**Locating a target density among crystals that contain oxygen**

Calculations with PET-OMat-S in UPET 0.3.1, one candidate at a time, are to find which of 10 crystals that contain oxygen has a density of 3.57 g/cm³ within 0.10 g/cm³. For all candidates, the mean atomic mass is known in advance:

| candidate | mean atomic mass (u) |
|---|---|
| BaNi3O4 (Cmmm) | 47.2 |
| ZrSnO4 (Pc) | 45.7 |
| Ba2ZnWO6 (Fm-3m) | 62.0 |
| Ca3VBiO7 (I4mm) | 41.0 |
| Mg4SO3 (Pm-3m) | 22.2 |
| ZrNbO4 (R-3m) | 41.4 |
| Ti3SiO4 (Imm2) | 29.5 |
| SnO2 (P1) | 50.2 |
| MoSnO5 (Pmn2_1) | 42.1 |
| TiVO4 (Pnc2) | 27.1 |

Among crystals that contain oxygen, a higher mean atomic mass has mostly come with a higher density in earlier results, which guides the selection.

First, ZrNbO4 is calculated, giving 6.28 g/cm³.

Too high. Moving to a lower mean atomic mass, the next candidate is Mg4SO3 (22.2 u), which gives 3.07 g/cm³.

A straight line through the two latest results suggests a mean atomic mass near 25.2 u. The remaining crystal closest to it is TiVO4 (27.1 u), with a result of 4.35 g/cm³.

The results so far, together with the rule that guided the search, place the mean atomic mass of the wanted crystal between 22.2 u and 27.1 u, yet no untried candidate falls in that interval. The closest result, 3.07 g/cm³, belongs to Mg4SO3, and the search ends here after three runs.